Using GPAW at the PBE0@PBE level, we search for the strain along [0001] under uniaxial stress at which InAlN2 (P3m1) attains a minimum direct gap of 2.99 eV, to within 0.02 eV. Prior to these calculations, all structures were relaxed using PBEsol. The settings considered here are limited to -4.5, -3, -1.5 and 0 %.

The first calculation, at 0 %, gives 2.68 eV. The starting setting lay at the end of the available range and produced a value that was too low. Only settings on one side are thus admissible, and -3 %, tested next, gives 2.91 eV. A linear estimate based on the last two runs places the target near -4.0 %. The closest setting available is -4.5 %, which yields 3.00 eV. This value meets the target within the tolerance, and no further calculations are required.